The search covers 12 crystals of space group Cmmm that contain fluorine and looks for an effective electron mass of 0.524 mₑ, allowing 0.010 mₑ. Candidates are calculated singly with PBEsol, using Quantum ESPRESSO 7.5. Earlier calculations already provide the minimum direct gap for every candidate, and these values are collected in the following table.

```
candidate  minimum direct gap (eV)
Sr2OF2                        3.10
Na2YS2F                       1.67
KAl2TlF8                      5.85
Na2YSe2F                      1.52
Na2YTe2F                      1.19
MgZnF4                        4.89
RbKAl2F8                      7.13
Ca2OF2                        3.31
CaHgF4                        2.47
CaCdF4                        4.45
Mg3CdF8                       5.22
Pb2OF2                        1.52
```

Among crystals of space group Cmmm that contain fluorine, earlier results show that those with a larger minimum direct gap mostly have a larger effective electron mass. This guides the choice of the next candidate.

The first calculation, for Na2YS2F, yields 0.396 mₑ. This is too low, so the next candidate should have a larger minimum direct gap. The choice is Ca2OF2, whose minimum direct gap is 3.31 eV, and it gives 0.609 mₑ. Following a straight line through the previous two results, the target should lie at a minimum direct gap near 2.66 eV. Of the crystals not yet calculated, CaHgF4 (2.47 eV) is closest, giving 0.585 mₑ. The search finishes without success after three runs. The computed values, read together with the selection rule, narrow the expected minimum direct gap to the range from 1.67 eV to 2.47 eV, and no candidate that has not yet been run lies within it. The closest of the completed calculations was for CaHgF4, which gave 0.585 mₑ.